Screening crystals that contain lutetium by maximum zone-centre phonon frequency without LO shift

The aim is to find, among 11 crystals that contain lutetium, a crystal whose maximum zone-centre phonon frequency without LO shift comes to 333.69 cm⁻¹ within 30.00 cm⁻¹. The maximum zone-centre phonon frequency without LO shift of one candidate at a time is calculated with MACE-MPA-0 in MACE 0.3.16. Earlier calculations supply the bulk modulus of the candidates, and the table below gathers these values.

| candidate | structure | bulk modulus (GPa) |
|---|---|---|
| LaLuAl2O6 | P-3m1 | 151 |
| LuYBiSb | R3m | 56 |
| LuBiO3 | P3m1 | 144 |
| LuGaPb | Imma | 38 |
| ErLu | WC type | 54 |
| NaLu2AgO4 | I-4m2 | 116 |
| LuNbSi2O8 | I-4m2 | 198 |
| LuY3Si6N8O6 | Cm | 168 |
| LuTiSO2 | P4/mmm | 130 |
| LiLu4AlS8 | F-43m | 57 |
| Li2LuMg | Heusler | 32 |

In earlier results for crystals that contain lutetium, a higher maximum zone-centre phonon frequency without LO shift mostly appears together with a higher bulk modulus, and the search used this relation to decide which candidates to calculate. The search begins with LuBiO3, and the calculation gives 454.53 cm⁻¹. The result is too high. A crystal with a lower bulk modulus is chosen next, namely NaLu2AgO4, with 116 GPa, and the calculation gives 432.73 cm⁻¹. Being above the target, this calls for a lower bulk modulus. The next candidate is therefore LiLu4AlS8, whose bulk modulus of 57 GPa leads to 335.65 cm⁻¹. This crystal is therefore the one the search was looking for, found after three runs.